Target: a band gap of 0.965 eV, within 0.080 eV. Candidates: 14 crystals that contain germanium. Each is calculated in turn with LDA in GPAW. Structures had been relaxed with r2SCAN before these calculations.

The mean atomic mass of each candidate is already known:

```
candidate     structure  mean atomic mass (u)
Ti2GeC         P6_3/mmc                    45
Zn3SiGe2N6         C2/m                    38
Hf2GeO6            Immm                    58
Pt6Si2Ge            P-6                   144
ZnCu2GeTe4          I-4                    97
Si5Ge7               Pm                    54
SiGe        zinc blende                    50
Ti2SiGeO8           I-4                    27
TiSi2GeO8            Pm                    25
SiGe2SnO8          Cmmm                    35
HfSiGe4N8           R3m                    44
SiGe7             P-4m2                    67
Ti4Si3Ge           P2/m                    44
GeSnSeS             R3m                    76
```

For crystals that contain germanium, earlier results link a higher mean atomic mass to a smaller band gap in most cases, which helps pick the next candidate.

For TiSi2GeO8, the first candidate, the band gap comes out as 1.276 eV.

Since the value is too high, Zn3SiGe2N6 is tried next for its higher mean atomic mass of 38 u. It gives 0.999 eV.

That matches 0.965 eV within the tolerance. The search stops after two runs.